# Finding the share of In replaced by Al that gives YSc2In2N5 (C2/m) a target band gap

We look for the share of In replaced by Al at which YSc2In2N5 (C2/m) has a band gap of 1.37 eV, within 0.04 eV, and run PBEsol calculations in VASP to find it. A run is possible at 0, 25, 50, 75 and 100 %, and at no setting in between or beyond.

Starting at 100 %, the calculation gives 0.68 eV.

The search opens at the extreme setting, and the result falls short of the target. Settings on one side are all that is left, and the next run, at 50 %, yields 1.00 eV.

That step points the right way but falls short, so we go further, to 0 %, which yields 1.39 eV.

The result is close enough to the target, and no further run is needed.

Interpolating between runs puts exactly 1.37 eV at about 2.6 %.